Tuning the density of ZnS (R3m) by biaxial strain in the (0001) plane

We want the biaxial strain in the (0001) plane at which ZnS (R3m) has a density of 4.03 g/cm³, to within 0.01 g/cm³. The runs below use LDA in SIESTA. Only the settings 0, +1.5, +3 and +4.5 % can be used here, so any value in between has to be judged from these runs.

At 0 %, the result is 4.27 g/cm³. At this point the result is too high. It is known that stretching a crystal usually lowers its density. Following that, the next run uses +1.5 %, and the value there is 4.19 g/cm³. Drawing a straight line through the last two results, the target falls at about +4.5 %. The nearest setting we can use is +4.5 %. It gives 4.03 g/cm³. This falls inside the tolerance, so no further runs are needed. In total the search took three runs.